# Search for a target density among crystals of space group Fm-3m

To find which of 11 crystals of space group Fm-3m had a density of 2.0 g/cm³ (tolerance 0.4 g/cm³), I calculated the density candidate by candidate using VASP 6.6.1 with PBE.

I already had the mean atomic mass for all candidates:

```json
[
  {"candidate": "Te7Se", "mean atomic mass (u)": 121.5},
  {"candidate": "Ga2SnH6", "mean atomic mass (u)": 29.4},
  {"candidate": "Ge3P4", "mean atomic mass (u)": 48.8},
  {"candidate": "Hf3Cd", "mean atomic mass (u)": 162.0},
  {"candidate": "MgCl6", "mean atomic mass (u)": 33.9},
  {"candidate": "Rh8H", "mean atomic mass (u)": 91.6},
  {"candidate": "Li3Hg", "mean atomic mass (u)": 55.4},
  {"candidate": "TlTe3", "mean atomic mass (u)": 146.8},
  {"candidate": "CdTe3", "mean atomic mass (u)": 123.8},
  {"candidate": "SnS7", "mean atomic mass (u)": 42.9},
  {"candidate": "HfSiO4", "mean atomic mass (u)": 45.1}
]
```

For crystals of space group Fm-3m, a higher mean atomic mass had mostly gone with a higher density in earlier results. I chose candidates with that in mind.

1. The search began with Rh8H, for which I got 11.9 g/cm³.
2. Since the value was too high, I went for MgCl6, with a lower mean atomic mass of 33.9 u. It came out at 1.9 g/cm³.

The result was within the tolerance, so the search among the crystals ended here after two runs.